Calculations with PET-OMat-S, performed in UPET, are used to determine the biaxial strain in the (001) plane at which Zn2SeS (P-4m2) attains a mean nearest-neighbour distance of 2.4079 Å, to within 0.0009 Å. The set of settings at which calculations were possible is limited to 0, +0.75, +1.5 and +2.25 %.

The starting point is +2.25 %, for which the calculation returns 2.4191 Å.

The search has so far produced a value that is too high. As stretching a crystal usually moves its atoms apart, the next run is made at +0.75 %, which returns 2.4077 Å.

Since this agrees with the target of 2.4079 Å to within the tolerance, the search concludes after two runs.

Interpolating between the calculated points, a value of exactly 2.4079 Å would correspond to roughly +0.776 %.